Worked example: the biaxial strain in the (001) plane at which NbMoO5 (Amm2) reaches a given mean nearest-neighbour distance

For NbMoO5 (Amm2) we seek the biaxial strain in the (001) plane that brings its mean nearest-neighbour distance to 1.9098 Å, allowing a tolerance of 0.0010 Å. The calculations are run with CHGNet 0.3.0 in the chgnet package. We are restricted to the settings -2.25, -1.5, -0.75 and 0 %, since runs are possible at these and at no others.

A first calculation at -1.5 % yields 1.9158 Å.

It is known that stretching a crystal usually moves its atoms apart. With the present result too high, that points us towards -2.25 %, and the calculation there gives 1.9092 Å.

This meets the target of 1.9098 Å within the tolerance, and the search ends after two runs.